## Finding the biaxial strain in the (0001) plane that gives GaIn3SbP3 (R3m) its target mean nearest-neighbour distance

This memo tracks a search: for GaIn3SbP3 (R3m), what biaxial strain in the (0001) plane brings the mean nearest-neighbour distance to 2.4530 Å within 0.0007 Å? Each run uses LDA in the unnamed plane-wave code. The settings available for runs are -1.5, -1, -0.5 and 0 %, and only those.

Our first run is at 0 %. It comes out at 2.4677 Å.
So far the result is too high. We know that stretching a crystal usually moves its atoms apart, so that points to −1 % as the next setting. It gives 2.4578 Å.
From the last two runs, a linear estimate lands at about −1.48 %. The closest setting we can use is −1.5 %. Result: 2.4530 Å.
Close enough to the target of 2.4530 Å, so we are done after three runs.

Here is the full list of runs described above, in order:

| strain (%) | mean nearest-neighbour distance (Å) |
|---|---|
| 0 | 2.4677 |
| −1 | 2.4578 |
| −1.5 | 2.4530 |